At which pressure does the lattice parameter c of Ni2SnBi (P-6m2) come to 15.0188 Å? We accept results within 0.0300 Å. The calculations use PBEsol in the unnamed code. The runs are limited to 0, 4, 8 and 16 GPa.

The first result, at 4 GPa, is 15.1570 Å. It is known that pressure usually shortens the lattice parameters. The current value is too high, so the next setting was 16 GPa. This run gave 14.7979 Å. Fitting a straight line to the last two runs, we expect the target at about 8.6 GPa. We run at 8 GPa, as close as we can get. The result is 15.0213 Å. This is within the tolerance of the target, so the search ends.